At what strain along [1-100] under uniaxial stress does the minimum direct gap of Zn3Cd3Te4Se2 (P3m1) come to 0.828 eV, within 0.004 eV? This is answered by calculations with HSE06@PBE, carried out in GPAW. All crystal structures in this set come from an earlier relaxation with PBE. Calculations exist at 0, +1, +2 and +3 %. Settings in between were not run.

Starting at +3 %, the calculation gives 0.770 eV. The search started at one end of the available settings. That first value is too low, so the remaining candidates all lie on one side, and +2 % comes next. Its result is 0.798 eV. A straight line through the last two runs reaches the target at about +0.9 %. The nearest available setting is +1 %, which gives 0.828 eV. This is within the tolerance, and the search ends after three runs.